The target was an elastic constant C11 of 376.7 GPa, within 10.0 GPa, among 12 crystals with the cubic perovskite structure. Calculations used PET-OMAD-S in UPET, one candidate at a time.

Values of volume per atom for all candidates were available from earlier calculations and are tabulated below.

```
candidate  volume per atom (Å³)
KZnF3                    13.324
KCdCl3                   27.420
RbSnI3                   45.599
BaNbO3                   13.580
BaWO3                    13.076
RbMgF3                   13.393
MgSnO3                   12.657
SrWO3                    12.527
RbPbI3                   48.486
SrHfO3                   13.750
CsPbCl3                  35.443
RbHgBr3                  33.449
```

Among crystals with the cubic perovskite structure, a larger volume per atom had mostly gone with a lower elastic constant C11 in earlier results. The search used this as a guide, within crystals with the cubic perovskite structure only.

The search began with BaWO3, which gave 352.2 GPa. Too low. A smaller volume per atom was sought, and SrWO3, at 12.527 Å³, gave 377.5 GPa. This crystal met the target, so the search stopped here.